### Matching a wanted maximum zone-centre phonon frequency without LO shift within crystals of space group Pm-3m

PBE calculations in VASP 6.6.1, one candidate at a time, seek a maximum zone-centre phonon frequency without LO shift of 381.88 cm⁻¹ (within 20.00 cm⁻¹) among 11 crystals of space group Pm-3m. Values of bulk modulus for the candidates, taken from earlier calculations:

| candidate | bulk modulus (GPa) |
|---|---|
| Sc3InC | 98.19 |
| Sc3GaGe | 57.97 |
| Mg3ZnO4 | 155.61 |
| Ti3AuC | 171.09 |
| Pb4Se3S | 47.60 |
| Ca3GeAs | 32.33 |
| Sc3AlC | 100.69 |
| Sc3GaC | 100.97 |
| CaB6 | 149.53 |
| Ba3SiSe | 21.91 |
| Ca3ZnO4 | 112.78 |

Among crystals of space group Pm-3m, those with a higher bulk modulus have mostly had a higher maximum zone-centre phonon frequency without LO shift in earlier results, and the choice of candidates follows this.

First candidate: Ti3AuC, giving 677.82 cm⁻¹. This is too high, so a crystal with a lower bulk modulus comes next: Ca3ZnO4, with 112.78 GPa. It gives 395.11 cm⁻¹. The value falls inside the tolerance, so the search stops with this crystal.